Finding the biaxial strain in the (001) plane that gives FeNi3B3 (Cc) a chosen density

The question is which biaxial strain in the (001) plane brings the density of FeNi3B3 (Cc) to 7.315 g/cm³, within 0.010 g/cm³. Runs with SevenNet-l3i5 in SevenNet 0.13.0 are used to find it. Runs could be carried out at -1.6, -0.8, 0, +0.8 and +1.6 % and at no other setting.

The initial setting is 0 %. It gives 7.284 g/cm³. The value obtained so far was too low. It is known that stretching a crystal usually lowers its density. The next run therefore used −0.8 %, on the side this points to. It gave 7.339 g/cm³. The settings −0.8 % and 0 % are adjacent in the available range. The target, 7.315 g/cm³, falls between their results. Neither result is within the tolerance, so no setting meets the target. The nearest result comes from −0.8 % and is 7.339 g/cm³. Linear interpolation between the two places the target at about −0.45 %.